I searched for the biaxial strain in the (001) plane that gives MgZn2GaInO6 (Pm) a mean nearest-neighbour distance of 1.9749 Å, accepting a deviation of 0.0004 Å. All runs used PBEsol with VASP. Please keep in mind that only 0, +0.5, +1 and +1.5 % can be computed. Intermediate settings are not accessible.

At 0 %, the calculation gives 1.9664 Å. Because stretching a crystal usually moves its atoms apart, and the current value is too low, the appropriate next step is +0.5 %. The run there gives 1.9698 Å. That moved toward the target without reaching it. Continuing in the same direction to +1 % gave 1.9727 Å. Linearly, the target would be reached at about +1.38 %. The nearest setting available is +1.5 %, and it yields 1.9750 Å. That is close enough to the target of 1.9749 Å, and the search concludes after four runs.